For LiCl (rock salt), an electron affinity of 1.42 eV is wanted, within 0.01 eV. The thickness of a film with (110) faces that gives it is found from HSE06 calculations in Quantum ESPRESSO. Relaxation of the structures was done beforehand, with r2SCAN. Only the settings 3.6, 5.4, 7.2 and 9 Å are available for runs.

The search is started at 3.6 Å. The result is 1.54 eV. Too high a value was returned by the first run. That run had been made at an extreme setting. For this reason the remaining candidates all lie on one side, and 5.4 Å is taken next. The result is 1.50 eV. The direction was right, but the step was too short. The next run is made at 9 Å. The result is 1.36 eV. The target lies between the results at 5.4 Å and 9 Å. So 7.2 Å is tried next, between them. It gives 1.42 eV. The target of 1.42 eV is therefore reached within the tolerance. The search stops here.